Which of 16 crystals of three elements has a formation energy of -2.336 eV/atom, to within 0.100 eV/atom? The formation energy is calculated for one candidate at a time, with PBE+U in VASP. The following table gives the volume per atom for each candidate, as found in earlier calculations.

```
candidate           volume per atom (Å³)
Eu3Pd20As6 (Fm-3m)                  17.5
Eu2Ir3Pb5 (Cmc2_1)                  24.7
Gd3Al2Au6 (Im-3m)                   22.1
Eu4Sc7Ru4 (Fm-3m)                   22.6
ErCoO3 (Pnma)                       10.3
V2Cr2O7 (Ima2)                      11.1
Gd2Ir3Pb5 (Cmc2_1)                  23.7
Eu4Ga12Pt (Im-3m)                   20.8
Na5Mn6O12 (P1)                      11.6
EuY2O4 (spinel)                     16.9
Li3Cr4O8 (R-3m)                      9.8
CrCu8O6 (P6_3cm)                    12.8
CdFe6O8 (I4/m)                      11.2
Sr4Ni2O7 (Cmce)                     14.2
Eu2Mg17Ir4 (I-42m)                  22.1
RbV8O16 (P-1)                       12.3
```

Previous work on crystals of three elements shows that a larger volume per atom mostly comes with a higher formation energy, which gives us a sensible order in which to try the candidates. Our first candidate, Eu3Pd20As6, gives -0.522 eV/atom. Since the value is too high, we try Li3Cr4O8, whose volume per atom is smaller at 9.8 Å³. The result is -2.317 eV/atom. As this falls within the tolerance, the search ends with this crystal, after two runs in total.